Calculations with rVV10 in the unnamed plane-wave code, carried out for one candidate at a time, are used to find which of 10 crystals that contain selenium has a minimum direct gap of 1.45 eV within 0.08 eV. The volume per atom of every candidate is known from earlier calculations and is given in the following table.

```
candidate      structure  volume per atom (Å³)
H6Se4C13             P-1                  13.6
Cd2AsPSe6             R3                  26.0
SeCO                 R3m                  22.3
Li3AlGa2Se3S3         Cm                  18.3
WSe2              P6_3mc                  21.5
Sc4Te5Se              Cm                  29.4
HgPbSe2             P3m1                  35.3
Ge2SnPbSe4            Pm                  27.3
GeBi3SbSe7          P3m1                  28.5
H4SeC7              Pbca                  11.3
```

For crystals that contain selenium, previous results show a smaller minimum direct gap in most cases where the volume per atom is larger. This relation directs the search.

Ge2SnPbSe4 is taken first and gives 0.64 eV. A result below the target calls for a crystal with a smaller volume per atom. The next candidate, WSe2 (21.5 Å³), gives 1.45 eV. This crystal thus meets the target of 1.45 eV within the tolerance and ends the search after two runs.